# Finding the pressure that gives CuO2 (Cmcm) a target lattice parameter a

We want to find the pressure that brings the lattice parameter a of CuO2 (Cmcm) to 2.8995 Å, give or take 0.0060 Å, using PBE+D3(BJ) in VASP. Runs can be done at 0, 5, 10 and 20 GPa, but not at any setting in between or beyond.

The first run, at 0 GPa, gives 2.9803 Å. So far the value is too high. Since pressure usually shortens the lattice parameters, the next setting to try is 5 GPa, which gives 2.9404 Å. A straight line through the last two runs reaches the target at about 10.1 GPa. The nearest available setting is 10 GPa, which gives 2.8966 Å. That is close enough to the target of 2.8995 Å, so the search ends after three runs.

All runs from this study are collected in the following table, from first to last.

```
pressure (GPa),a (Å)
0,2.9803
5,2.9404
10,2.8966
```